We want the pressure at which Al7As2P3N2 (Cm) has a band gap of 0.73 eV, to within 0.01 eV. The runs use PBEsol in VASP. The available settings are 0, 1.5, 3 and 6 GPa. There are no runs at any other setting.

First run, at 1.5 GPa: 0.77 eV. That is too high, and one run does not tell us which way to go. So a second run at 6 GPa: it gives 0.67 eV. Draw a straight line through the last two points: it hits the target near 3.3 GPa. We take 3 GPa, the closest setting, and get 0.73 eV. That meets the target of 0.73 eV within the tolerance, which ends the search.